Finding the biaxial strain in the (001) plane that gives ScAs (rock salt) a target c-axis Drude plasma energy

Using r2SCAN in the unnamed plane-wave code, I searched for the biaxial strain in the (001) plane that gives ScAs (rock salt) a c-axis Drude plasma energy of 2.57 eV, within 0.02 eV. I can give results for -2.4, -1.2, +1.2 and +2.4 % only, since these are the settings at which runs are possible.

Starting at -2.4 %, I get 2.70 eV.

At the extreme setting used first, the computed value is too high. The remaining settings lie on a single side, and +1.2 % is taken next. It gives 2.53 eV.

The runs at -2.4 % and +1.2 % lie on either side of the target, so I go to -1.2 % between them and obtain 2.64 eV.

No setting meets the tolerance. The target of 2.57 eV lies between the results for -1.2 % and +1.2 %, which are neighbours, but neither is close enough. The closest is +1.2 % with 2.53 eV, and a straight line between the two results reaches the target at about +0.3 %.